**GaCuO2 (R-3m): adjusting the strain along [0001] under uniaxial stress to reach a given band gap**

Using VASP and PBEsol, we look for the strain along [0001] under uniaxial stress at which the calculated band gap of GaCuO2 (R-3m) equals 0.685 eV, allowing a deviation of 0.010 eV. You are limited to the settings 0, +1.2, +2.4 and +3.6 %, and no runs can be made at values in between.

A first run at 0 % gives a value of 0.930 eV.

Since the first run already sat at an end of the range and came out too high, the search can only move the other way. +2.4 % gives 0.768 eV.

A straight line through the last two runs reaches the target at about +3.6 %. The nearest available setting is +3.6 %, and it gives 0.688 eV.

This meets the target of 0.685 eV within the tolerance, and the search is complete.